The target was a surface energy of 0.35 J/m², within 0.04 J/m². The candidates were 10 films that contain zinc. I calculated one at a time, with PET-OMat-S+D3(BJ) in UPET 0.3.1.

The table lists the mean nearest-neighbour distance of every candidate. These values come from earlier calculations.

| candidate | crystal structure | film | mean nearest-neighbour distance (Å) |
|---|---|---|---|
| ZnCdTe2(11-20) | P3m1 | 4.5 Å | 2.664 |
| Zn2TeSe(11-20) | R3m | 8.3 Å | 2.469 |
| Zn3CdS4(11-20) | P3m1 | 9.8 Å | 2.325 |
| SrZnO2(001) | Pnma | 11.3 Å | 2.069 |
| MgZnO2(11-20) | R3m | 8.1 Å | 1.930 |
| CdZnS2(11-20) | P3m1 | 7.9 Å | 2.369 |
| ZnSe(11-20) | wurtzite | 8.1 Å | 2.411 |
| Zn5Te3S2(11-20) | R3m | 6.1 Å | 2.420 |
| ZnGeN2(11-20) | R3m | 9.7 Å | 1.859 |
| ZnCl2(100) | Pna2_1 | 9.6 Å | 2.216 |

Among films that contain zinc, a larger mean nearest-neighbour distance mostly goes with a lower surface energy. That guides the choice here.

The first run was for CdZnS2(11-20). It gave a surface energy of 0.49 J/m². The value was too high, so the next candidate needed a larger mean nearest-neighbour distance. Zn2TeSe(11-20) has 2.469 Å. Its result was 0.44 J/m². The last two results, on a straight line, call for a mean nearest-neighbour distance near 2.649 Å. Among the remaining crystals, ZnCdTe2(11-20) is closest with 2.664 Å. Its result was 0.32 J/m². This one fits, so I stopped here.